Goal: find the biaxial strain in the (11-20) plane that gives InN (wurtzite) a density of 6.725 g/cm³, to within 0.008 g/cm³. Method: MACE-MPA-0 in MACE. Only -2.25, -1.5, -0.75 and 0 % can be used as settings.

The first run is at -0.75 %. It gives 6.672 g/cm³.

The value so far is too low. Since stretching a crystal usually lowers its density, the next setting is -2.25 %. It gives 6.783 g/cm³.

A straight line through the last two runs reaches the target at about -1.47 %. The nearest available setting is -1.5 %. It gives 6.728 g/cm³.

This meets the target of 6.725 g/cm³. The search took three runs.